The question was at which pressure the mean nearest-neighbour distance of Zn2CdHg3O6 (P3m1) reached 2.000 Å, within 0.004 Å. It was answered with r2SCAN calculations in GPAW 26.7.0. Runs were available for 0, 3, 6, 9 and 12 GPa, and only for these.

At 0 GPa, the starting point, the result was 2.072 Å.

It is known that pressure usually brings the atoms closer together. With the value too high, 3 GPa was chosen next and gave 2.051 Å.

Taking a straight line through the previous two runs, the target lay at about 10.3 GPa. 9 GPa was the nearest setting available and gave 2.015 Å.

From the last two runs, a linear estimate placed the target near 11.5 GPa. Since 12 GPa was the closest available setting, it was used, giving 2.000 Å.

The search ended here, since the result was within the tolerance.